Locating a required density among crystals of space group F222

From a set of 11 crystals of space group F222, a crystal with a density of 4.80 g/cm³, within 0.10 g/cm³, is to be found. For this, PBE calculations in VASP 6.6.1 are carried out on one candidate after another.

The following table lists the candidates with their previously known mean atomic mass.

```
candidate   mean atomic mass (u)
NbNiSi4                     44.0
TiNbSi4                     42.2
SiCO4                       17.3
ZrWSi4                      64.6
ScTaGe4                     86.1
Al4WMo                      64.6
TaNiSi4                     58.7
TiTaSi4                     56.9
HfTiSi2Ge2                  71.3
HfNbGe4                     93.7
TiTaAl4                     56.1
```

Earlier results show a trend for crystals of space group F222: those with a higher mean atomic mass mostly have a higher density. Candidates are chosen with this in mind. Beginning with TaNiSi4, the calculation yields a density of 6.99 g/cm³. Because the result lies above the target, the choice falls on a crystal with a lower mean atomic mass, namely NbNiSi4 (44.0 u). The calculated value is 5.26 g/cm³. A linear estimate through the last two points indicates a mean atomic mass of about 40.1 u for the target. The remaining candidate nearest to this is TiNbSi4, at 42.2 u, which gives 4.85 g/cm³. This lies within the tolerance, and the crystal is accordingly the one being looked for.